One candidate at a time, the work function of 13 films with (110) faces is calculated with RPBE in SIESTA 5.4.2 until one lies within 0.1 eV of 4.5 eV.

From earlier calculations, the mean nearest-neighbour distances of the candidates are as follows.

```
candidate          crystal structure                     film  mean nearest-neighbour distance (Å)
Zn2NiPt(110)                       –   9 Å, Ni at the surface                                 2.56
LiGa2Ru(110)                       –  11 Å, Ga at the surface                                 2.60
LaMgAg2(110)                       –  10 Å, La at the surface                                 2.99
AlNi(110)                          –  10 Å, Al at the surface                                 2.47
LaYMg2Ag4(110)                     –   10 Å, Y at the surface                                 3.06
CaLaMg2Ag4(110)                    –  10 Å, Ca at the surface                                 2.97
Ti3S2O4(110)                       –    8 Å, S at the surface                                 1.98
WMoSi4(110)                     C2/m                    8.9 Å                                 2.57
CrAu4(110)                      I4/m                    4.6 Å                                 2.80
KNaAu2(110)                   P4/mmm                   10.7 Å                                 3.16
BSb(110)                 zinc blende                    5.5 Å                                 2.29
Al3Ni5Sn2(110)                     –  10 Å, Sn at the surface                                 2.48
Li5Ga6Ru5Ge4(110)                  –  11 Å, Ge at the surface                                 2.60
```

Among films with (110) faces, a larger mean nearest-neighbour distance has mostly gone with a smaller work function in earlier results. The choice of candidates follows this trend.

For LiGa2Ru(110), the first candidate, the work function comes out as 3.9 eV.

This is too low, so a crystal with a smaller mean nearest-neighbour distance is next: AlNi(110), with 2.47 Å. It gives 4.5 eV.

Thus the crystal being looked for is found after two runs.